This search looked for a crystal among 10 crystals of space group P2_1/m that contain oxygen whose formation energy was -3.588 eV/atom to within 0.060 eV/atom. Each candidate was calculated separately with LDA in CP2K. Earlier calculations had already given volume per atom for every candidate. These values are listed below.

```
candidate  volume per atom (Å³)
ZnSnO2                   14.371
Ca3SO6                   12.925
CdSnO2                   16.413
Ga4O3                    12.739
GeSnO4                   11.707
In4O3                    16.345
Cd3SO6                   12.549
CdBiClO2                 18.134
ZrTiO4                   10.363
Al4O3                    11.911
```

Candidates were picked using a trend seen in earlier results for crystals of space group P2_1/m that contain oxygen, where those with a larger volume per atom mostly showed a higher formation energy.

The first calculation, for Ga4O3, gave -1.235 eV/atom.

The result was above the target, so the next candidate had a smaller volume per atom. This was ZrTiO4 (10.363 Å³), which gave -3.573 eV/atom.

ZrTiO4 reached the target of -3.588 eV/atom with a result of -3.573 eV/atom.